We search for the pressure that brings the electronic permittivity of GaN (zinc blende) to 6.067. The tolerance is 0.009. All runs use PBE in VASP. We can run at 0, 1.5, 3 and 4.5 GPa. No other settings are possible.

We start at 0 GPa. The result is 6.134.
The first run at an extreme setting gave a value that was too high. This leaves settings on one side only. We therefore try 3 GPa. The result is 6.005.
A straight line through the last two runs reaches the target at about 1.6 GPa. The nearest available setting is 1.5 GPa. It gives 6.066.
This result meets the target. The search stops after three runs.